## Screening crystals that contain carbon by density

We have been working through 13 crystals that contain carbon to find one with a density of 10.484 g/cm³, within 0.400 g/cm³, by calculating the density of each candidate in turn with PBEsol in the unnamed plane-wave code.

For each candidate we already had the mean atomic mass, as shown in the following table.

```
candidate,structure,mean atomic mass (u)
ZrHfC2,I4_1/amd,73
TaW2C3,P-6m2,97
Ti3Mo3P4C2,P-3m1,48
HfTiWC,R3m,106
Nb2CN,P4/mmm,53
HfNbC2,R-3m,74
CaAsCN,R3m,35
Si4GeC5,I-4,25
Si3GeC4,Cm,26
SiCO4,C222_1,17
Ti6AlSiC4,P-6m2,33
MgCN2,P6_3/mmc,16
Nb4CN3,Pm-3m,53
```

Since earlier work on crystals that contain carbon found that a higher mean atomic mass usually accompanies a higher density, the candidates were chosen with this in mind.

The first candidate was ZrHfC2, whose density came out as 9.779 g/cm³. As that fell short of the target, HfNbC2 followed, a crystal with a higher mean atomic mass (74 u), and it gave 10.604 g/cm³. The search therefore stopped with this crystal as the one being looked for.